r2SCAN calculations in VASP are run one candidate at a time to find which of 13 crystals that contain indium has a formation energy of -2.189 eV/atom, within 0.080 eV/atom. Each candidate's mean nearest-neighbour distance, known from earlier calculations, is given in the following table.

| candidate | structure | mean nearest-neighbour distance (Å) |
|---|---|---|
| In4BiP3 | P-43m | 2.6258 |
| In4GeBi2Te | I-42m | 2.7481 |
| Y2GaInAs4 | P4/mmm | 2.8499 |
| In4Sb2AsP | Pc | 2.6529 |
| AlInCdO4 | R3m | 1.9959 |
| Al3GaIn2As6 | Cm | 2.4793 |
| AlIn3O6 | R32 | 2.0106 |
| ZnIn4CdS8 | F-43m | 2.5044 |
| LuScIn2N4 | Cm | 2.2943 |
| In2SbAs | Cm | 2.7033 |
| InCd2CuS4 | I-42m | 2.3992 |
| Li2MgIn | Heusler | 2.8756 |
| YInN2 | I4_1/amd | 2.3134 |

Among crystals that contain indium, a larger mean nearest-neighbour distance has mostly gone with a higher formation energy in earlier results. The search uses this as a guide.

1. Starting with LuScIn2N4, the formation energy comes out as -1.024 eV/atom.
2. AlInCdO4 follows, as its mean nearest-neighbour distance of 1.9959 Å is smaller and the last result was too high. The result is -2.152 eV/atom.

This matches the target of -2.189 eV/atom within the tolerance, and after two runs the crystal sought has been found.